The runs below seek the share of Si replaced by B at which Si2Ge3Sn (P3m1) has a lattice parameter a of 3.9666 Å, within 0.0070 Å. All of them were carried out with LDA in the unnamed plane-wave code. The settings available for runs are 0, 5.56, 12.5 and 25 %, and each run uses exactly one of them.

Starting at 5.56 %, the value obtained is 3.9800 Å.

This is too high, and a single run does not show which way to move, so a second run is made at 12.5 %, which gives 3.9443 Å. Between the neighbouring settings 5.56 % and 12.5 % the result passes the target of 3.9666 Å, but neither of them lands within the tolerance, and no setting satisfies the search. The nearest result belongs to 5.56 %, with 3.9800 Å. Interpolating linearly between the two gives an estimate of about 8.2 %.